The question is at what biaxial strain in the (001) plane the band gap of Mg3BN3 (P4/mmm) equals 1.58 eV, give or take 0.02 eV. Each run is an HSE06 calculation in VASP. The geometries used here had been relaxed with r2SCAN first. The available settings are -3, -2, -1 and 0 %, and no others.

A first run at 0 % comes out at 1.25 eV. Too low on the first run, at the edge of the range. Only one direction is left to search. With −1 %, the result is 1.36 eV. The linear estimate from the last two runs is about −3.0 %. The closest available setting is −3 %, and it gives 1.59 eV. Close enough to the target of 1.58 eV. The search ends after three runs.